Solution: choosing the strain along [001] under uniaxial stress that gives Ba2TiTaO6 (P4/mmm) its wanted density

For Ba2TiTaO6 (P4/mmm), find the strain along [001] under uniaxial stress at which the density comes to 7.512 g/cm³ within 0.005 g/cm³. Each run is a calculation with PBEsol in Quantum ESPRESSO. At settings other than 0, +0.8, +1.6 and +2.4 %, no runs are possible.

At 0 %, the first run gives 7.581 g/cm³. The value so far is too high. Since stretching a crystal usually lowers its density, the next setting is +0.8 %, which gives 7.547 g/cm³.

Drawing a straight line through the last two results puts the target at about +1.62 %, so +1.6 % is run next and gives 7.512 g/cm³. The search therefore ends here, after three runs, with a result close enough to 7.512 g/cm³.